# Picking a crystal by its effective electron mass from crystals that contain antimony

Which of 8 crystals that contain antimony has an effective electron mass of 0.26 mₑ, within 0.01 mₑ? The effective electron mass is calculated with LAK in VASP, one candidate at a time.

The candidates and their minimum direct gaps, as obtained in earlier calculations:

```
candidate   structure  minimum direct gap (eV)
PbSb2O6         P-31m                     3.23
Al2SbAs           R3m                     1.01
Al3InSbAs3       Ima2                     1.21
Cs2AgSbCl6      Fm-3m                     2.91
ScSbO4           Cmmm                     2.48
BaMg2Sb2        P-3m1                     1.98
AlGa3Sb4           Cm                     0.37
Al2InSb3         P3m1                     0.99
```

Guide for the choice: in earlier results for crystals that contain antimony, the effective electron mass was mostly larger where the minimum direct gap was larger. We start with AlGa3Sb4 and obtain 0.03 mₑ. Below the target. Next is BaMg2Sb2, whose minimum direct gap is larger at 1.98 eV, with a result of 0.36 mₑ. Linear estimate: minimum direct gap ≈ 1.49 eV. Closest remaining candidate: Al3InSbAs3, at 1.21 eV. Result: 0.12 mₑ. Outcome after three runs: no hit. The expected range for the minimum direct gap is 1.21 eV to 1.98 eV, and no candidate left untried lies in it. The value for BaMg2Sb2 came closest, at 0.36 mₑ.